**Finding a crystal with a set maximum gap near the Fermi level among point defects in crystals that contain aluminium**

Among 11 point defects in crystals that contain aluminium, the aim was a maximum gap near the Fermi level of 1.172 eV to within 0.100 eV. Each candidate was calculated in turn with PBE+D3(BJ) in VASP 6.6.1. The table below lists the distance to the site's neighbours of each candidate from earlier calculations.

```
candidate       crystal structure                                           defect  mean distance to neighbours (Å)
AlClO                        Pmmn                        N-doped, cell of 24 atoms                            1.962
Al2Cu2Bi2S3Cl8             P6_3/m                       Pb-doped, cell of 34 atoms                            2.908
Al3Tl3TeSe5                    Cm                       Ge-doped, cell of 36 atoms                            2.710
Li2AlInS4                     I-4                       Ga-doped, cell of 32 atoms                            2.297
Al3InO6                        R3                       Sn-doped, cell of 40 atoms                            2.088
MgAl2Se2S2                   R-3m  25% I, −2.4% biaxial strain in the (0001) plane                            2.822
Al4SeS3                      P3m1                        P-doped, cell of 32 atoms                            2.286
Al8Se7S                      P3m1                       Te-doped, cell of 64 atoms                            2.620
AlInO3                        R3m                                          8.33% N                            1.912
Al3NO3                       R-3m                       Ge-doped, cell of 28 atoms                            2.254
Al2SeS                        R3m                       Ge-doped, cell of 28 atoms                            2.464
```

The choice was guided by earlier results for point defects in crystals that contain aluminium: a larger distance to the site's neighbours mostly went with a smaller maximum gap near the Fermi level.

We started with Sn-doped Al3InO6, which gave 3.066 eV. To bring the value down, we picked Te-doped Al8Se7S, with a larger distance to the site's neighbours of 2.620 Å, and obtained 1.152 eV. That matched the target of 1.172 eV, so the search stopped after two runs.